Which of 9 crystals of space group Im-3m that contain cadmium has a formation energy of -0.24 eV/atom, within 0.05 eV/atom? We answer this by calculating candidates one by one with PBEsol in VASP.

Earlier calculations give the volume per atom for every candidate, as listed in the following table.

| candidate | volume per atom (Å³) |
|---|---|
| Cd7Pt3 | 20.7 |
| Mg3CdAg4 | 17.8 |
| MgCd3Ag4 | 18.0 |
| Y4CdHg3 | 24.7 |
| Y4Cd3Hg | 24.9 |
| Ca3Cd8 | 24.5 |
| Cd7Pd3 | 20.4 |
| Cs4CdPb3Br12 | 38.5 |
| Cs4Cd3PbBr12 | 34.7 |

For crystals of space group Im-3m that contain cadmium, a larger volume per atom mostly goes with a lower formation energy, as earlier results show. We use this to choose among the candidates. The search opens with Cs4CdPb3Br12, whose formation energy is -1.39 eV/atom. That falls short, so a crystal with a smaller volume per atom is next. For Cd7Pt3, with a volume per atom of 20.7 Å³, we find -0.15 eV/atom. This is too high, so we turn to a crystal with a larger volume per atom: Ca3Cd8, with 24.5 Å³. It gives -0.25 eV/atom. It matches the target of -0.24 eV/atom, and the search stops with this crystal.